We're looking through 10 crystals of four elements for a band gap of 0.8 eV, with a tolerance of 0.1 eV. The band gap of each candidate is calculated with HSE06@PBE in GPAW 26.7.0 as we go. These calculations start from structures relaxed earlier with another method, namely PBEsol. The table gives the mean atomic mass for all the candidates, known beforehand.

<table>
<tr><th>candidate</th><th>structure</th><th>mean atomic mass (u)</th></tr>
<tr><td>NbInSn2O6</td><td>P4/mmm</td><td>54.11</td></tr>
<tr><td>K4TaGaCl12</td><td>R-3m</td><td>46.25</td></tr>
<tr><td>SrCaSb4O12</td><td>P-31m</td><td>44.82</td></tr>
<tr><td>SrZnNF</td><td>P4/nmm</td><td>46.50</td></tr>
<tr><td>Sr2TaGaN4</td><td>P4mm</td><td>60.24</td></tr>
<tr><td>ZnCdHgS3</td><td>P3m1</td><td>79.09</td></tr>
<tr><td>MgCdHgTe3</td><td>P3m1</td><td>120.02</td></tr>
<tr><td>Zn5HgTe5Se</td><td>P3m1</td><td>103.71</td></tr>
<tr><td>Al3In2P4N</td><td>Cm</td><td>44.85</td></tr>
<tr><td>KLi3H8N4</td><td>I-4</td><td>7.75</td></tr>
</table>

We can lean on earlier results here. For crystals of four elements, a higher mean atomic mass mostly comes with a smaller band gap. The first candidate is NbInSn2O6, and it gives 2.7 eV. The result exceeds the target, and the search turns to a higher mean atomic mass. The choice is Zn5HgTe5Se, at 103.71 u, which yields 0.8 eV. So the search is over, since this crystal is the one being looked for.